This memo records a search for the strain along [001] under uniaxial stress at which Sr3V2O7 (I4/mmm) has a transverse strain of 0.56 %, within 0.05 %, using PET-OMAD-S in UPET. Only the settings -2, -1, +1 and +2 % can be run.

A first calculation at +2 % returns -0.51 %.
Status: too low. Because a crystal that is stretched in one direction usually shrinks across it, the search moves to -1 %, which yields 0.28 %.
Drawing a straight line through the last two points puts the target near -2.1 %. The run at -2 %, the closest available setting, gives 0.54 %.
This satisfies the tolerance, so no further runs are needed. Total: three runs.